Tuning the Fermi velocity of ZrC (rock salt) by biaxial strain in the (001) plane

The aim is to find the biaxial strain in the (001) plane at which ZrC (rock salt) has a Fermi velocity of 5.500 ×10⁵ m/s, within 0.008 ×10⁵ m/s. Method: rev-vdW-DF2 in CP2K. Runs are possible only at the following settings: 0, +0.75, +1.5 and +2.25 %.

First run: 0 %, result 5.658 ×10⁵ m/s. Starting at the extreme setting left a value that is too high. Every remaining setting lies on one side. The next run uses +1.5 % and gives 5.521 ×10⁵ m/s.

Still short of the target after a step in the right direction. At +2.25 % the result is 5.498 ×10⁵ m/s. The result lies within the tolerance, so no further run is needed.

The table gives every run from this text in the order it was made.

```
strain (%)  mean Fermi velocity (×10⁵ m/s)
0                                    5.658
1.5                                  5.521
2.25                                 5.498
```